To find the pressure at which the density of CrW2MoO12 (Imm2) comes to 5.725 g/cm³ (within 0.030 g/cm³), I ran PET-MAD-S 1.6 calculations in UPET. Runs were only possible at 0, 4, 8 and 16 GPa, so the answer is limited to those points.

Starting at 0 GPa, the result is 5.260 g/cm³.

So far the result is too low, and pressure raises the density. That points to 8 GPa, and running it gave 5.709 g/cm³.

That is within tolerance of the target, so the search stops here.